Using VASP with r2SCAN, we calculate the formation energy of 15 crystals that contain barium one at a time, until one reaches -3.29 eV/atom within 0.10 eV/atom.

The table below lists the volume per atom for each candidate, as known from earlier calculations.

```json
[
  {"candidate": "Ba2In2O5 (Ima2)", "volume per atom (Å³)": 17.1},
  {"candidate": "BaMg2O3 (Immm)", "volume per atom (Å³)": 13.2},
  {"candidate": "BaRh2P2 (I4/mmm)", "volume per atom (Å³)": 19.8},
  {"candidate": "BaFe2As2 (I4/mmm)", "volume per atom (Å³)": 19.5},
  {"candidate": "Ba3ZrTi2O9 (P4mm)", "volume per atom (Å³)": 13.5},
  {"candidate": "BaGe3 (R-3m)", "volume per atom (Å³)": 25.4},
  {"candidate": "BaCaZrHfO6 (Pm)", "volume per atom (Å³)": 14.1},
  {"candidate": "Ba3SrNb2Al2O12 (I4mm)", "volume per atom (Å³)": 12.7},
  {"candidate": "Ba2ScZrO6 (Fm-3m)", "volume per atom (Å³)": 14.8},
  {"candidate": "BaSrCu4O4 (I-4m2)", "volume per atom (Å³)": 15.6},
  {"candidate": "Ba2LuTaO6 (P4/mmm)", "volume per atom (Å³)": 14.9},
  {"candidate": "BaGa2Te4 (Cccm)", "volume per atom (Å³)": 36.1},
  {"candidate": "BaClF (P4/nmm)", "volume per atom (Å³)": 23.3},
  {"candidate": "BaNaLaTeO6 (F-43m)", "volume per atom (Å³)": 13.6},
  {"candidate": "BaAgAs (P6_3/mmc)", "volume per atom (Å³)": 27.8}
]
```

Earlier results for crystals that contain barium show that those with a larger volume per atom mostly have a higher formation energy. This guides the choice of candidates.

For Ba3ZrTi2O9, the first candidate, the result is -3.50 eV/atom.

The value lies below the target. Next is Ba2ScZrO6, whose volume per atom of 14.8 Å³ is larger, and it gives -3.37 eV/atom.

This crystal is the one sought, so the search ends after two runs.